Among 13 crystals of two elements, I searched for one with a band gap of 4.159 eV, within 0.200 eV. The calculations used PBE in ABINIT, one candidate per run. The geometries come from an earlier relaxation with PBEsol. That is not the method behind the values here.

The candidates and their known mean atomic mass:

\begin{tabular}{lrr}
\hline
candidate & structure & mean atomic mass (u) \\
\hline
ZrO2 & fluorite & 41.1 \\
SiGe & Imm2 & 50.4 \\
Al2O3 & R-3c & 20.4 \\
BN & zinc blende & 12.4 \\
NaIn3 & Cu3Au type & 91.9 \\
BP & zinc blende & 20.9 \\
TaNb3 & P4/mmm & 114.9 \\
TiO2 & I4\_1/amd & 26.6 \\
Al2O3 & R3m & 20.4 \\
NbC & rock salt & 52.5 \\
PtSi & CsCl type & 111.6 \\
Si3N4 & I-43d & 20.0 \\
Hf2Cu & I4/mmm & 140.2 \\
\hline
\end{tabular}

Earlier results for crystals of two elements show that those with a higher mean atomic mass mostly have a smaller band gap. I used that to choose among the candidates.

The first candidate is PtSi. Its band gap comes out as 0.000 eV.

That is too low. So the next candidate has a lower mean atomic mass: TiO2, at 26.6 u. It gives 2.127 eV.

Too low, so I picked BN, whose mean atomic mass is lower at 12.4 u. Its result is 4.537 eV.

Joining the last two results with a straight line, the target falls at a mean atomic mass of about 14.6 u. Of the remaining crystals, Si3N4 is closest, at 20.0 u. It gives 4.140 eV.

So this is the crystal that meets 4.159 eV.